**Finding the biaxial strain in the (010) plane that gives Cd4PbSe5 (Imm2) a target minimum direct gap**

For Cd4PbSe5 (Imm2), we look for the biaxial strain in the (010) plane that gives a minimum direct gap of 1.300 eV within 0.007 eV, using WC calculations in SIESTA 5.4.2. The crystal structures stem from an earlier relaxation with PBE. The setup permits runs at -0.75, 0, +0.75 and +1.5 %. No intermediate or further settings enter the calculation.

Starting at 0 %, we find 1.357 eV. We are above the target and do not yet know the direction, so we probe +0.75 %. The result is 1.319 eV.

The direction is right and the step too small. We run next at +1.5 %, which yields 1.283 eV. Neither +0.75 % nor +1.5 % gives a result within the tolerance, although the target of 1.300 eV lies between them and no setting exists in between. The closer of the two is +1.5 % with 1.283 eV. Drawing a straight line between both results, we estimate +1.15 %.